Using G0W0@PBE in VASP 6.6.1, we calculate the band gap of 10 crystals that contain gallium one by one until a value of 10.1 eV, within 0.2 eV, is found. The atomic positions and cell shapes had already been relaxed with PBE before the present calculations.

The table below gives the mean atomic mass of each candidate, which is known beforehand.

| candidate | mean atomic mass (u) |
|---|---|
| MgScGaO4 (R3m) | 29.0 |
| AlGaS3 (Cc) | 38.6 |
| Ga3BAs4 (P-43m) | 65.0 |
| Ga2InN3 (P3m1) | 49.4 |
| Y3GaN4 (P3m1) | 49.1 |
| AlGa2P3 (I-4m2) | 43.2 |
| Ga4P3N (P-4m2) | 48.2 |
| YGaN2 (Cm) | 46.7 |
| AlGaF6 (R-3) | 26.3 |
| Al3GaAs3P (Amm2) | 50.8 |

Among crystals that contain gallium, a higher mean atomic mass mostly goes with a smaller band gap, as earlier results show. This tells us which candidates to try first.

The first candidate is Ga3BAs4. Its band gap is 0.9 eV.

Since the value is too low, we choose MgScGaO4, which has a lower mean atomic mass of 29.0 u. The calculation yields 4.8 eV.

To raise the value, the next candidate is AlGaF6, with a lower mean atomic mass, namely 26.3 u. Its result is 10.2 eV.

This is close enough to the target of 10.1 eV, so this is the crystal we set out to find.